Calculations with r2SCAN, run in VASP 6.6.1, were set up to find the pressure at which the lattice parameter a of AgInTe2 (I-42d) reached 6.350 Å, give or take 0.008 Å. Only a fixed set of settings was available for the simulations: 0, 1, 2, 3 and 4 GPa.

The first run, at 0 GPa, gave 6.516 Å. With the current value too high, the search drew on a basic fact: pressure usually shortens the lattice parameters. Following it, the next run was made at 2 GPa and gave 6.422 Å. A linear estimate from the last two runs put the target near 3.5 GPa, so the run was made at 4 GPa, the closest setting available. It gave 6.348 Å. That was close enough to 6.350 Å, and the search ended after three runs.